We want to find, among 10 crystals of space group P-3m1, one with an elastic constant C12 of 27.3 GPa, give or take 6.0 GPa. I calculate the elastic constant C12 with MACE-MPA-0 in MACE 0.3.16 for one candidate after the other. The table below lists the volume per atom for each candidate, taken from earlier calculations.

| candidate | volume per atom (Å³) |
|---|---|
| SnPb2S3 | 26.5 |
| Na2AgI3 | 32.8 |
| Sc3GaCu4O8 | 12.8 |
| TiTaC | 13.4 |
| Ti2CrN3 | 9.1 |
| Na3Bi2PS6 | 22.7 |
| Hf2TaC2N | 11.7 |
| MgCu2SiO4 | 10.9 |
| WMoN2 | 10.0 |
| TaNbC | 13.9 |

In earlier results for crystals of space group P-3m1, the ones with a larger volume per atom were mostly the ones whose elastic constant C12 was lower, and that guided the order of the search. The first candidate was Hf2TaC2N, with an elastic constant C12 of 186.8 GPa. The value is too high, so the next choice was Na3Bi2PS6, whose volume per atom is larger at 22.7 Å³. It came out at 26.2 GPa. Since that is close enough to 27.3 GPa, this crystal is the one the search was meant to find, and the search ends after two runs.